Debye temperature across crystals that contain magnesium: search for a target value

Goal: among 9 crystals that contain magnesium, find one with a Debye temperature of 235.69 K within 20.00 K. Each candidate is calculated in turn with PET-OMat-S+D3(BJ) using UPET. Each candidate's mean nearest-neighbour distance, known from earlier calculations, is shown in the table.

```
candidate      structure  mean nearest-neighbour distance (Å)
Mg2SiSnN4             Pc                               1.9009
MgSn2I6            P-31m                               2.9806
MgZn3Be2Se6         P31m                               2.3286
MgZrN2              R-3m                               2.2292
Mg5Cd6HgTe6S6       P31m                               2.6120
K4MgNi3F12         Im-3m                               2.1795
Mg3HgSeS3             Pm                               2.4687
MgAlSe2I            P2/m                               2.5950
MgCd6Hg5Te6S6       P31m                               2.6302
```

Guiding the choice is a trend from earlier results for crystals that contain magnesium: those with a larger mean nearest-neighbour distance mostly have a lower Debye temperature. Starting with MgZrN2 gives 730.84 K. Above target, so the search moves to a larger mean nearest-neighbour distance: MgSn2I6 at 2.9806 Å gives 141.21 K. With the value too low, MgCd6Hg5Te6S6 is tried next for its smaller mean nearest-neighbour distance of 2.6302 Å. Result: 154.23 K. That is too low, so a crystal with a smaller mean nearest-neighbour distance is next: Mg3HgSeS3, whose mean nearest-neighbour distance is 2.4687 Å. It gives 235.71 K. This is the crystal that was looked for. It meets 235.69 K, and the search needed four runs.